The question is at which biaxial strain in the (0001) plane the mean nearest-neighbour distance of TiCrCN (R3m) reaches 2.014 Å, within 0.002 Å, and PBEsol calculations in VASP are used to find it. We can run the calculation at -3, -2, -1 and 0 % and at no other setting.

At 0 %, the first result is 2.047 Å. At this point the result is too high. We know that stretching a crystal usually moves its atoms apart, so the search moves to -2 %, and that run gives 2.026 Å. Following a linear estimate based on the last two runs, the target lies near -3.1 %. The nearest available choice, -3 %, gives 2.015 Å. This is close enough to the target of 2.014 Å, and the search ends after three runs.